Using CP2K 2026.2 with PBE, we change the strain along [0001] under uniaxial stress for NbN (WC type) until its transverse strain lies within 0.020 % of -0.167 %. The available settings are -1, -0.5, +0.5 and +1 %, and no others.

Starting point: -0.5 %, giving 0.087 %. The value so far is too high. Since a crystal that is stretched in one direction usually shrinks across it, the next setting is +1 %, which gives -0.168 %. That meets the target -0.167 % within the tolerance. Search complete after two runs. Interpolation between runs puts the exact value of -0.167 % at about +0.994 %.